Which biaxial strain in the (001) plane gives VCoSi (half-Heusler) the minimum direct gap I want

At which biaxial strain in the (001) plane does the minimum direct gap of VCoSi (half-Heusler) reach 1.192 eV, within 0.010 eV? I answered this with r2SCAN calculations in the unnamed plane-wave code. The only settings available for runs are 0, +1, +2 and +3 %.

I started at +1 %, which gives 1.283 eV.

Too high so far. With only one point the direction is unclear, so the second run is at 0 %, giving 1.378 eV.

A straight line through the last two runs reaches the target at about +2.0 %. The nearest setting available is +2 %, which gives 1.187 eV.

The target of 1.192 eV is met within the tolerance, and the search stops.